## A search among crystals that contain zinc for a chosen minimum optical phonon frequency

SevenNet-0+D3(BJ) calculations in SevenNet 0.13.0, done one candidate at a time, are used to find which of 9 crystals that contain zinc has a minimum optical phonon frequency within 4.00 cm⁻¹ of 27.10 cm⁻¹.

The following table collects the bulk modulus of the candidates, as obtained in earlier calculations.

```
candidate     structure  bulk modulus (GPa)
ZnGeN2              R3m               162.5
Zn4Si3GeN8           P1               196.9
MgSc4ZnO8         F-43m               146.3
ZnAlAsSe            R3m                67.4
ZnAl2Se2S2         Cmm2                50.5
Mg2Zn3Cd2Se7        R3m                54.1
MnZnCd2Te4           Cm                41.5
ZnCd2O3            Imm2               111.0
HfZn2O4          spinel               164.6
```

The choice is guided by earlier results for crystals that contain zinc, in which a higher bulk modulus mostly goes with a higher minimum optical phonon frequency. The first candidate is MgSc4ZnO8, and its minimum optical phonon frequency comes out as 115.97 cm⁻¹. Since the result is above the target, the next candidate should have a lower bulk modulus. We choose MnZnCd2Te4 (41.5 GPa), which gives 28.08 cm⁻¹. This crystal therefore meets the target of 27.10 cm⁻¹, and the search is complete.